## A wanted maximum zone-centre phonon frequency without LO shift and where to find it among crystals of space group P-4m2

Using MACE-MPA-0 in MACE, we calculate the maximum zone-centre phonon frequency without LO shift of 11 crystals of space group P-4m2 one at a time until we find one that reaches 650.4 cm⁻¹ within 20.0 cm⁻¹. The following table summarises the volume per atom for all candidates, as obtained in earlier calculations.

| candidate | volume per atom (Å³) |
|---|---|
| ZrSO | 19.155 |
| InAuSb2 | 32.911 |
| Mg3CdO4 | 13.260 |
| LuTaO4 | 11.161 |
| Si3Ge4Pb | 23.873 |
| La2ZnNiSb4 | 25.385 |
| ScZnInC2 | 15.376 |
| ScZnGaC2 | 14.027 |
| ScZnTlC2 | 16.377 |
| Al3BP2N2 | 13.098 |
| NbIr2Mo5 | 15.593 |

Since earlier results for crystals of space group P-4m2 mostly pair a larger volume per atom with a lower maximum zone-centre phonon frequency without LO shift, we can use the volume per atom to steer the search among these candidates.

Our first choice is ScZnTlC2, for which we obtain 429.5 cm⁻¹. To raise the result, a candidate with a smaller volume per atom is selected: Al3BP2N2 (13.098 Å³), giving 621.3 cm⁻¹. Since the value is too low, the search turns to a smaller volume per atom, choosing LuTaO4 (11.161 Å³). It gives 656.5 cm⁻¹. This crystal thus meets the target of 650.4 cm⁻¹ within the tolerance, and the search is complete after three runs.